## Search among crystals of space group R-3m that contain sulfur for a target density of states near the Fermi level

Target: a density of states near the Fermi level of 0.25 states/eV per atom (within 0.02 states/eV per atom) among 14 crystals of space group R-3m that contain sulfur. Candidates are calculated one at a time with PBEsol using Quantum ESPRESSO.

Earlier calculations give the volume per atom of each candidate, listed below.

\begin{tabular}{lr}
\hline
candidate & volume per atom (Å³) \\
\hline
Cd2SeS & 21.05 \\
Zr2SN & 14.66 \\
Ag2SeS & 18.48 \\
NaVS2 & 17.48 \\
Mn2Co3S2 & 12.43 \\
TiNbS4 & 15.87 \\
AuSbS2 & 19.84 \\
Cd2TeS & 23.08 \\
Sc2SeS & 18.32 \\
Bi4S3 & 27.36 \\
CuSbS2 & 18.08 \\
HfVS4 & 17.53 \\
VGaS2 & 16.99 \\
Hg2SeS & 21.57 \\
\hline
\end{tabular}

The candidates are crystals of space group R-3m that contain sulfur. Earlier results for crystals of space group R-3m that contain sulfur indicate that a larger volume per atom mostly comes with a lower density of states near the Fermi level, and this guides which candidate is tried. A first calculation for Mn2Co3S2 yields 0.81 states/eV per atom. Too high: the search moves to a larger volume per atom, choosing Cd2SeS (21.05 Å³). The result is 0.24 states/eV per atom. The value lies within the tolerance, so this crystal is the answer to the search.